The aim is to find, among 12 crystals of space group R3 that contain germanium, one with a Debye temperature of 506.84 K to within 10.00 K. Candidates are calculated one after another using PET-OMat-S in UPET 0.3.1.

The table below gives the mean atomic mass of each candidate, which is available in advance.

| candidate | mean atomic mass (u) |
|---|---|
| Co3PdSi3Ge | 55 |
| Ge7C5 | 47 |
| Co3PtSi3Ge | 66 |
| Ta3Co3RuGe | 112 |
| IrRu3Ge4 | 98 |
| WGe3Pb3O12 | 64 |
| Co3RuSi3Ge | 54 |
| Ru4Si3Ge | 70 |
| FeCo3Si3Ge | 49 |
| Ru4Ge3C | 79 |
| Co3NiSi3Ge | 49 |
| Ge3Sn3N8 | 49 |

Earlier results for crystals of space group R3 that contain germanium show that those with a higher mean atomic mass mostly have a lower Debye temperature, and this guides the choice.

1. First in line is Co3NiSi3Ge. Its calculated Debye temperature is 523.09 K.
2. The value is above the target. Moving to a higher mean atomic mass, the search turns to Co3RuSi3Ge (54 u), which gives 513.16 K.

With this value inside the tolerance, the search is complete after two runs.